Biaxial strain in the (0001) plane required for a target in-plane stress in Ni3TeO6 (R3)

Target: an in-plane stress of 4.5 GPa for Ni3TeO6 (R3), within 0.5 GPa. Variable: biaxial strain in the (0001) plane. Method: SevenNet-0 in SevenNet. The available settings are limited to -2, -1, +1 and +2 %.

Run 1 at -1 % yields -2.6 GPa. More stretching needs more tensile stress. With the value too low, the next run uses +2 % and gives 4.8 GPa. This is within tolerance. The search ends.